**A worked example: share of As replaced by P and the maximum zone-centre vibration frequency of GaIn5Sb3As3 (Pm)**

For GaIn5Sb3As3 (Pm), we look for the share of As replaced by P that gives a maximum zone-centre vibration frequency of 264.7 cm⁻¹ (within 20.0 cm⁻¹). Calculations with PET-MAD-S 1.6 in UPET 0.3.1 will tell us. Our choice is limited to 0, 33.3, 66.7 and 100 %. Any other setting is outside what we can compute.

First try: 100 %. This gives 306.1 cm⁻¹.
We started at the extreme setting. The value was too high. So we can only move in one direction, and 33.3 % comes next. It gives 295.3 cm⁻¹.
Right direction, too small a step. We continue to 0 %. There the value is 219.3 cm⁻¹.
The search ends without a match. Settings 0 % and 33.3 % are neighbours, and the target of 264.7 cm⁻¹ falls between their results. Neither result is close enough. The nearer one is 33.3 %, at 295.3 cm⁻¹. Drawing a straight line between them, we would expect the target at about 20 %.